Finding a target in-plane stress for Y2Zr3Al3 (Amm2) by varying the biaxial strain in the (010) plane

Here we search for the biaxial strain in the (010) plane that gives Y2Zr3Al3 (Amm2) an in-plane stress of −1.4 GPa, with a tolerance of 0.1 GPa, by running PBE calculations in VASP 6.6.1. Runs are available at -2, -1, +1 and +2 % and at no other settings.

The first run, at −1 %, gives −0.6 GPa. It helps to recall that more stretching needs more tensile stress. With the value too high, this points us toward −2 %, which gives −1.4 GPa. This lies within the tolerance, so we are done.